Finding a crystal with a given Young's modulus among crystals of four elements

Which of 10 crystals of four elements has a Young's modulus of 53.2 GPa, within 7.0 GPa? We calculate the Young's modulus with SevenNet-0 in SevenNet, one candidate at a time. Earlier calculations give the volume per atom of each candidate, listed in the table below.

| candidate | structure | volume per atom (Å³) |
|---|---|---|
| Sr5Sb2PO12 | P-1 | 13.822 |
| Hf2TiVO8 | P2/m | 11.629 |
| Mg2HfSiO6 | R3 | 10.308 |
| CrWMo2N4 | P-3m1 | 9.881 |
| Fe2CoNi4Pd | Pmmm | 11.707 |
| PbSbAsO6 | P312 | 14.298 |
| YAgSeO | R3m | 18.546 |
| NaGdSeS | R3m | 25.118 |
| InCuAgRh | Pmmm | 16.225 |
| GeSn3TeS7 | R3m | 24.530 |

To choose the next candidate, we use a trend seen in earlier results for crystals of four elements: those with a larger volume per atom mostly have a lower Young's modulus. We start with Fe2CoNi4Pd. Its Young's modulus is 129.8 GPa. The value is too high, so we choose InCuAgRh, which has a larger volume per atom of 16.225 Å³. The calculation gives 83.0 GPa. From a linear estimate based on the last two runs, the target should lie at a volume per atom near 19.102 Å³. The closest candidate left is YAgSeO, with 18.546 Å³. Its result is 54.8 GPa. This is within the tolerance, so this crystal is the one we were looking for.